## Finding the biaxial strain in the (010) plane that gives NaLi2F3 (P2/m) a chosen volume per atom

For NaLi2F3 (P2/m), we look for the biaxial strain in the (010) plane that gives a volume per atom of 9.526 Å³, accepting a deviation of 0.010 Å³. The runs are done with UPET at the PET-MAD-S 1.6 level. The runs can only be carried out at the following settings: -1, -0.5, 0, +0.5 and +1 %.

We start at 0 % and obtain 9.593 Å³.

Known from physics: stretching a crystal usually gives it more volume. With the current value too high, the search moves to −0.5 % and obtains 9.527 Å³.

Since this value is within the tolerance, we stop here, after two runs.